## Finding the biaxial strain in the (0001) plane that gives Cd3Hg2Se2S3 (R3m) the wanted mean nearest-neighbour distance

Calculations with UPET at the PET-MAD-S 1.6+D3(BJ) level are employed to determine the biaxial strain in the (0001) plane at which the mean nearest-neighbour distance of Cd3Hg2Se2S3 (R3m) equals 2.557 Å within 0.001 Å. In practice this question can only be addressed at -1.5, -1, -0.5 and 0 %, since these are the only settings at which runs are possible.

At 0 %, the initial calculation yields 2.561 Å.

The result so far was too high, and since stretching a crystal usually moves its atoms apart, the next run used -0.5 %, which gave 2.557 Å.

This lies within the tolerance, and the search ended there.